Biaxial strain in the (0001) plane needed for a chosen in-plane stress in GaInO3 (R-3)

Which biaxial strain in the (0001) plane brings the in-plane stress of GaInO3 (R-3) to -9.558 GPa within 0.900 GPa? Runs with PBEsol in VASP 6.6.1 answer this. Calculations exist for -2.4, -1.2, +1.2 and +2.4 % and for no other settings.

The first run, at -1.2 %, gives -4.647 GPa.

The current value is too high, and more stretching needs more tensile stress. We therefore try -2.4 % and get -9.565 GPa. The value is close enough. The search ends after two runs.